At which strain along [001] under uniaxial stress does the maximum zone-centre phonon frequency without LO shift of ZrC (rock salt) reach 471.4 cm⁻¹, within 1.0 cm⁻¹? LDA calculations in CP2K 2026.2 answer this. The entries for this crystal cover 0, +1.5, +3 and +4.5 % and no other settings.

First run: 0 %, giving 451.6 cm⁻¹. Because the first run, at the end of the range, gave too low a value, all remaining candidates lie on one side. The next is +3 %, with a result of 466.6 cm⁻¹. A straight line through the last two runs reaches the target at about +4.0 %. The nearest available setting, +4.5 %, gives 471.4 cm⁻¹. With 471.4 cm⁻¹ at +4.5 %, the result is within tolerance, and the search ends after three runs.